The aim is to locate the pressure for which ScAl3 (Cu3Au type) has a product of resistivity and mean free path of 12.45 ×10⁻¹⁶ Ω m², accurate to 0.04 ×10⁻¹⁶ Ω m², and VASP 6.6.1 calculations at the PBE level serve this purpose. In practice this question can only be addressed at 0, 4, 8 and 12 GPa, since these are the only settings at which runs are possible.

At 0 GPa, the initial calculation yields 13.30 ×10⁻¹⁶ Ω m².

A value that is too high at the very end of the range leaves only the settings on one side to be tried, and the search accordingly moved to 4 GPa, where the result was 12.99 ×10⁻¹⁶ Ω m².

Drawing a straight line through the last two points suggests roughly 11.0 GPa, so the run is made at the nearest setting, 12 GPa, which yields 12.47 ×10⁻¹⁶ Ω m².

As this result falls within the tolerance around the target of 12.45 ×10⁻¹⁶ Ω m², the search stopped at this point.